# Adjusting strain along [1-100] under uniaxial stress to reach a chosen density in Ti5NbC3N3 (P3m1)

I wanted to find the strain along [1-100] under uniaxial stress at which the density of Ti5NbC3N3 (P3m1) reaches 5.690 g/cm³, within 0.004 g/cm³, using MACE-MPA-0 calculations in MACE. Only the settings -3, -2, -1 and 0 % are open to me for calculations.

At 0 %, the first result was 5.661 g/cm³. So far the result is too low. It is known that stretching a crystal usually lowers its density. On that basis I continued with −2 %, which gave 5.716 g/cm³.

The linear estimate from the two latest runs is −1.1 %. Taking the nearest setting, −1 %, I obtained 5.689 g/cm³. The result lies within the tolerance of the target, so no further runs are needed.